**Finding the biaxial strain in the (110) plane at which CdS (zinc blende) reaches a chosen mean nearest-neighbour distance**

For CdS (zinc blende), we look for the biaxial strain in the (110) plane that brings the mean nearest-neighbour distance to 2.5357 Å, allowing a tolerance of 0.0008 Å. Each run is a calculation with PBEsol in VASP 6.6.1. It is worth stating the constraint explicitly: the only settings available for runs are 0, +0.75, +1.5 and +2.25 %.

The first run, at +2.25 %, gives 2.5409 Å.

The value so far is too high. Since stretching a crystal usually moves its atoms apart, the next setting should lie on the side this indicates, and so we take +0.75 %, which gives 2.5305 Å.

If we draw a straight line through the last two points, it meets the target near +1.50 %. We take +1.5 %, the closest setting we have, and obtain 2.5356 Å.

That meets the tolerance, and we can stop after three runs.